Calculations with PET-OMat-S in UPET 0.3.1 were made for one candidate after another, to find among 8 crystals of space group I4mm that contain antimony one with a Young's modulus of 74 GPa within 5 GPa.

The following table gives the volume per atom of the candidates, as found in earlier calculations.

```
candidate       volume per atom (Å³)
Li4Fe4SbAsP2                    14.7
Ce2GaSb4As                      25.0
TaNb3Ge4Bi2Sb2                  20.1
Cu2Au2SnSb                      18.9
Ni6SbSe2                        14.2
AlIn2SbP2                       23.7
Sr4Sn2BiSbP4                    29.7
Ta3NbGe4Bi2Sb2                  20.1
```

Since earlier results for crystals of space group I4mm that contain antimony had mostly paired a larger volume per atom with a lower Young's modulus, this relation was used to pick the next candidate. The first candidate, Ni6SbSe2, gave a Young's modulus of 106 GPa. Since the value was above the target, the search moved to a larger volume per atom with Cu2Au2SnSb, at 18.9 Å³, which gave 71 GPa. With this result, the crystal that had been sought was found after two runs.